The aim is to find the strain along [0001] under uniaxial stress that brings the band gap of HfSiC2 (P3m1) to 1.259 eV, to within 0.020 eV. Calculations use PBEsol in ABINIT. Any run has to use one of -2, -1, 0, +1 and +2 %.

A first run at 0 % returns 1.161 eV. This lies below the target. A second run at -2 % sets the direction and gives 1.380 eV.

From a straight line through the two latest results, the target should lie near -0.9 %. The closest setting, -1 %, gives 1.269 eV. This lies within the tolerance of the target, so the search ends after three runs.